Suppose we need a crystal with a density of 5.19 g/cm³, within 0.30 g/cm³, from a set of 13 crystals that contain germanium. Calculations with r2SCAN in VASP are done for one candidate after another. We already know the mean atomic mass of every candidate, as the table below shows.

| candidate | structure | mean atomic mass (u) |
|---|---|---|
| ZrPtGe | half-Heusler | 119.64 |
| ZnGeO2 | Cmmm | 42.50 |
| Ni4Pd3SiGe4 | I4mm | 72.72 |
| HfGeSn2Sb4 | Cm | 121.95 |
| Ta3Si2Ge4 | C2 | 98.84 |
| Ca6SiGeN2 | Fm-3m | 36.92 |
| SiGe2 | Pmn2_1 | 57.78 |
| GeSb2Se4 | R-3m | 90.29 |
| PdGeO2 | Imma | 52.76 |
| Ti2GeSnO8 | P3 | 34.59 |
| Mo2Si3Ge | Amm2 | 58.13 |
| HgGe4S5 | I4/mmm | 65.14 |
| Hg2GeSe4 | I-4 | 112.81 |

Earlier results for crystals that contain germanium show that those with a higher mean atomic mass mostly have a higher density. This guides the choice of the next candidate.

We begin with ZrPtGe, which gives 10.14 g/cm³. The value lies above the target, so the next candidate should have a lower mean atomic mass. We choose SiGe2 (57.78 u) and obtain 4.39 g/cm³. Following a straight line through the previous two results leads to a mean atomic mass of about 66.39 u, so the next candidate is HgGe4S5, at 65.14 u. It gives 5.25 g/cm³. That settles the search: this crystal is the one that was looked for.